**Crystals of space group R-3m screened by band gap**

Goal: a band gap of 2.11 eV, with a tolerance of 0.09 eV. Candidates: 12 crystals of space group R-3m. Method: HSEsol in VASP, one crystal per run. These calculations used structures already relaxed with PBEsol.

Known in advance, the mean atomic mass of each candidate is listed below:

```
candidate  mean atomic mass (u)
Ca2AsI                       70
NaBiS2                       74
KCu6AgO4                     49
Pb2SeS                      131
HgPb3S4                     119
AgBiSe2                     119
Ca2MgP2O8                    23
Y2GaIn2N5                    55
GeC                          42
NaInS2                       50
Li5NCl2                      15
K4ZnP2                       41
```

Earlier results for crystals of space group R-3m show that a higher mean atomic mass mostly goes with a smaller band gap. This guides the choice.

A first run on Y2GaIn2N5 returns a band gap of 2.31 eV.

The last result is above the target, so the search moves to a higher mean atomic mass. Ca2AsI, with 70 u, gives 2.09 eV.

The search ends with Ca2AsI, at 2.09 eV, after two runs.